**Search for a target mean nearest-neighbour distance among crystals that contain potassium**

Which of 12 crystals that contain potassium has a mean nearest-neighbour distance of 2.10 Å, within 0.04 Å? The mean nearest-neighbour distance is calculated for one candidate at a time with MACE-MPA-0 in MACE 0.3.16. Each candidate's mean atomic mass, known in advance, is given below.

```
candidate,structure,mean atomic mass (u)
KBa4Sb3O,I4/mcm,107.7
KFe2Hg9,P6/mmm,163.0
KFeNiAs2,I-4m2,60.7
KVO2,P4/mmm,30.5
Cs2K3NaTeO2,P-4m2,62.9
KCoF3,cubic perovskite,31.0
RbKIBr,P4/mmm,82.8
KSn2BiO6,P4/mmm,58.1
Rb2K2Br2O,I4/mmm,60.7
KNaAu2,P4/mmm,114.0
KScTi2O6,Fm-3m,27.6
KZr2BiO6,C2/m,52.7
```

For crystals that contain potassium, earlier results indicate that the mean nearest-neighbour distance mostly rises with the mean atomic mass: a higher mean atomic mass usually means a larger mean nearest-neighbour distance. This informs the selection. Calculation begins with RbKIBr, whose mean nearest-neighbour distance is 3.53 Å. The value is too high. KScTi2O6 is calculated next, because its mean atomic mass of 27.6 u is lower. The result is 2.09 Å. The search ends here, as this crystal fulfils the requirement.